Search for a chosen Debye temperature among crystals that contain sulfur

Calculations with vdW-DF-cx in SIESTA 5.4.2 search 15 crystals that contain sulfur for a Debye temperature of 157.50 K, within 8.00 K. One candidate is calculated at a time.

The volume per atom of every candidate is known from earlier calculations. It is listed in the following table.

```json
[
  {"candidate": "WS2", "structure": "Pa-3", "volume per atom (Å³)": 17.0},
  {"candidate": "MgZn4Se2S3", "structure": "R3m", "volume per atom (Å³)": 22.1},
  {"candidate": "ZnAg2SnS4", "structure": "I-42m", "volume per atom (Å³)": 23.0},
  {"candidate": "MgS", "structure": "P6_3mc", "volume per atom (Å³)": 23.4},
  {"candidate": "Cd2HgSeS2", "structure": "P3m1", "volume per atom (Å³)": 26.9},
  {"candidate": "SeS", "structure": "C2", "volume per atom (Å³)": 22.5},
  {"candidate": "MgHgS2", "structure": "R3m", "volume per atom (Å³)": 24.6},
  {"candidate": "CdHgSeS", "structure": "P3m1", "volume per atom (Å³)": 26.7},
  {"candidate": "CdS", "structure": "P6_3mc", "volume per atom (Å³)": 24.8},
  {"candidate": "ZnS", "structure": "P6_3mc", "volume per atom (Å³)": 19.4},
  {"candidate": "CaS", "structure": "rock salt", "volume per atom (Å³)": 22.7},
  {"candidate": "ZnCuAgSnS4", "structure": "I-4", "volume per atom (Å³)": 21.5},
  {"candidate": "GePbSeS", "structure": "R3m", "volume per atom (Å³)": 24.5},
  {"candidate": "Pb2SeS", "structure": "R-3m", "volume per atom (Å³)": 27.9},
  {"candidate": "GeS2", "structure": "I-42d", "volume per atom (Å³)": 22.6}
]
```

The search was guided by earlier results for crystals that contain sulfur. In these, the Debye temperature is mostly lower where the volume per atom is larger.

GeS2 is calculated first. Its Debye temperature comes out as 267.16 K. The value is too high. The search moves to a larger volume per atom. CdHgSeS, with 26.7 Å³, gives 154.92 K. This is the crystal that was looked for. No further crystals were checked.